Problem: determine the pressure that gives AlIn4P5 (Imm2) a density of 4.572 g/cm³ ± 0.020 g/cm³. Method: PBE, as run in VASP. Calculations are available only at the following settings: 0, 2, 4, 6 and 8 GPa.

At 4 GPa, the starting point, the result is 4.468 g/cm³.

So far the value is too low. It is known that pressure raises the density. The search therefore moves to 6 GPa, with the result 4.574 g/cm³.

The target is reached within the tolerance after two runs, and the search ends here.

Linear interpolation between the runs places the exact value 4.572 g/cm³ at roughly 5.96 GPa.